**Which shear strain between [0001] and [11-20] gives NbN (WC type) the mean nearest-neighbour distance we want**

The question is at which shear strain between [0001] and [11-20] the mean nearest-neighbour distance of NbN (WC type) reaches 2.1809 Å, within 0.0020 Å. I answer it with LDA calculations in SIESTA. The available runs cover 0, +1.5, +3 and +4.5 %, with nothing in between.

I start at 0 % and get 2.2075 Å.

The first run was made at an extreme of the available settings, and the value obtained was too high. Only the settings on one side therefore remain, and +1.5 % is taken next. It gives 2.1935 Å.

A straight line through the last two results points to about +2.8 %. I run +3 %, the closest setting available, and it gives 2.1799 Å.

That is within the tolerance, and the search stops here.

For reference, this table collects every run from the text above, in the order in which I ran them.

| strain (%) | mean nearest-neighbour distance (Å) |
|---|---|
| 0 | 2.2075 |
| 1.5 | 2.1935 |
| 3 | 2.1799 |